Which of 14 crystals that contain lanthanum has a longitudinal speed of sound of 5.6 km/s, within 0.1 km/s? The longitudinal speed of sound is calculated with SevenNet-0 in SevenNet 0.13.0, one candidate at a time.

The following table lists the mean atomic mass of each candidate, which is already known.

\begin{tabular}{lr}
\hline
candidate & mean atomic mass (u) \\
\hline
Ba2LaPO6 (Fm-3m) & 54.1 \\
LaCe2O3 (P-3m1) & 77.9 \\
La2SnPbO6 (R-3) & 70.0 \\
La2LuAlO6 (C2/m) & 57.6 \\
La2ScFeO6 (P-6m2) & 47.5 \\
LaY2AlO6 (Cmc2\_1) & 44.0 \\
La3Al2FeO9 (P4/mmm) & 44.7 \\
LaScHf2O7 (Immm) & 59.3 \\
La3Fe4Ir4B6 (Fmm2) & 86.7 \\
La2ScGaO6 (P-6m2) & 48.8 \\
CaLaTiAlO6 (F-43m) & 35.0 \\
La2FeMoSi2 (P-4m2) & 81.0 \\
LaAuSi (I4\_1md) & 121.3 \\
La2TaSbO8 (Cm) & 59.0 \\
\hline
\end{tabular}

Within crystals that contain lanthanum, earlier data show that crystals with a higher mean atomic mass mostly have a lower longitudinal speed of sound. This is used to direct the search.

Starting with La2ScFeO6, the result is 6.1 km/s.

The result exceeds the target, so the search turns to a higher mean atomic mass. With La2LuAlO6, whose mean atomic mass is 57.6 u, the value is 5.6 km/s.

This crystal is the one sought, and the search ends here.